For AlBN2 (Pmn2_1), the task is to tune the thickness of a film with (100) faces until the electron affinity is 2.271 eV, within 0.010 eV. Each setting is calculated with PBEsol in Quantum ESPRESSO 7.5. The calculations can be done at 4.2, 7.1, 9.9 and 12.7 Å and at no other settings.

Our first calculation was done at 12.7 Å. It gives 2.247 eV. The first run already used the setting at the end of the range, and its value came out too low. Only settings on one side remain, so the next run used 7.1 Å, which gave 2.388 eV.

Between 7.1 Å and 12.7 Å the value passes the target, so we tried 9.9 Å next. The result is 2.277 eV. This lies close enough to the target value of 2.271 eV, so no further runs are needed.